This record follows a search for the share of Se replaced by S that brings the electron affinity of ZrHf2Se6 (single layer) to 5.10 eV, within 0.01 eV. All runs used PBEsol in the unnamed plane-wave code. Calculations are available only at the following settings: 0, 33.3, 50, 83.3 and 100 %.

Starting at 50 %, we obtain 5.17 eV. The result is above the target. A single run does not tell us the direction, so a second one follows at 33.3 %, giving 5.15 eV. Right direction, not far enough. The next run is at 0 %, which gives 5.10 eV. Since this is within the tolerance, the search is complete.

Here are all the runs from this section, in the order they were made.

```
share replaced (%)	electron affinity (eV)
50	5.17
33.3	5.15
0	5.10
```